**Finding the number of layers at which MoSe2 (P6_3/mmc) reaches a set ionisation energy**

Calculations with rev-vdW-DF2 in Quantum ESPRESSO determine at which number of layers the ionisation energy of MoSe2 (P6_3/mmc) reaches 5.420 eV, to within 0.010 eV. Only the settings 1, 2, 3 and 4 layers can be computed.

The first run, at 4 layers, gives 5.310 eV. Since the first run sat at the edge of the available settings and fell short of the target, the search can move in one direction only. 2 layers comes next and yields 5.422 eV. At 2 layers, the value of 5.422 eV meets the target of 5.420 eV. The search took two runs.